# Crystals of space group I4/mcm: search for a given formation energy

To find which of 11 crystals of space group I4/mcm reaches a formation energy of -0.55 eV/atom within 0.10 eV/atom, we ran PBE+U calculations in VASP 6.6.1, one candidate at a time. The mean atomic mass was already known for every candidate and is listed below.

| candidate | mean atomic mass (u) |
|---|---|
| MnPdF4 | 39.6 |
| SrLa2FeO5 | 55.7 |
| GdCu9Sn4 | 86.0 |
| BaFe2B2O6 | 33.3 |
| LaMn2F11 | 32.7 |
| GdCd2Ni4 | 88.1 |
| EuNi4Cu5Sn4 | 84.2 |
| Rb4FeCuF8 | 43.8 |
| CrPb3O4F | 84.1 |
| BaEu2SiO5 | 61.0 |
| Ba3CrO4F | 60.8 |

Among crystals of space group I4/mcm, a higher mean atomic mass had mostly gone with a higher formation energy in earlier results, and we chose candidates accordingly. We started with LaMn2F11, which gave -3.04 eV/atom. The value was below the target. We moved to a higher mean atomic mass and took CrPb3O4F (84.1 u), which gave -1.65 eV/atom. This was too low, so a crystal with a higher mean atomic mass came next: GdCd2Ni4, whose mean atomic mass is 88.1 u. It gave -0.11 eV/atom. Too high. The next candidate, EuNi4Cu5Sn4, had a lower mean atomic mass of 84.2 u and came out at -0.15 eV/atom. No crystal was found. The rule used for the search, together with the results up to that point, placed the required mean atomic mass between 84.1 u and 84.2 u. None of the remaining candidates had a value there. Of the crystals computed, EuNi4Cu5Sn4 came closest, with -0.15 eV/atom.